We look for the share of Cd replaced by Zn at which CdTe (zinc blende) has a volume per atom of 31.1 Å³. A deviation of up to 0.3 Å³ is accepted. Each run is a PBEsol calculation with Quantum ESPRESSO 7.5. Runs are only possible at 0, 25, 50, 75 and 100 %.

Run 1 is at 0 % and gives 34.4 Å³. The opening run used one end of the settings. Its value is above what we want. Only the settings on one side can help now. With 25 %, the result is 32.6 Å³.

A straight line through the last two points hits the target near 46 %. Running at 50 %, the closest setting, gives 31.0 Å³. This matches 31.1 Å³ within the tolerance. No further runs are needed.